A volume per atom of 16.8 Å³, within 0.6 Å³, is to be found among 12 crystals of two elements. Calculations with PBE+D3(BJ) in VASP are carried out for one candidate at a time. For all candidates the mean atomic mass is known in advance. The values are given in the following table.

```
candidate         mean atomic mass (u)
MoTe2 (P-1)                     117.05
PbSe (Cmcm)                     143.09
HgS (P3_221)                    116.33
Al32Si (Pm)                      27.02
MoS2 (R3m)                       53.36
AlFe (CsCl type)                 41.41
LiSe2 (fluorite)                 54.96
CuO (C2/c)                       39.77
TiFe (CsCl type)                 51.86
HfN (NiAs type)                  96.25
CrO2 (P-6m2)                     28.00
MgB2 (P6/mmm)                    15.31
```

The selection makes use of the observation, from earlier results for crystals of two elements, that a higher mean atomic mass is mostly accompanied by a larger volume per atom.

The search begins with MgB2, and its volume per atom is found to be 9.3 Å³.

This result is too low, so a crystal with a higher mean atomic mass is taken next: LiSe2, with a mean atomic mass of 54.96 u. It gives 18.7 Å³.

A linear estimate from the last two results puts the target at a mean atomic mass of about 46.95 u. The closest remaining candidate is TiFe (51.86 u), for which 12.4 Å³ is obtained.

Since the value falls short of the target, a candidate with a higher mean atomic mass is chosen, namely MoS2 (53.36 u). The calculation yields 17.2 Å³.

With this, the crystal that was sought has been found.